## Locating the thickness of a film with (10-10) faces at which Cr2N (P-31m) reaches a set mean nearest-neighbour distance

The task is to find the thickness of a film with (10-10) faces that puts the mean nearest-neighbour distance of Cr2N (P-31m) at 1.872 Å, with a tolerance of 0.002 Å. We calculate with MACE-MPA-0, using MACE. The available settings are 4.1, 8.2, 12.3 and 16.3 Å. There are no runs at any other setting.

The first calculation, at 8.2 Å, yields 1.892 Å. That is too high, and one run does not tell us which way to go. So a second run at 16.3 Å: it gives 1.906 Å. Moving that way made it worse, so 4.1 Å next, on the other side. Result: 1.872 Å. That is within the tolerance, so the search stops here.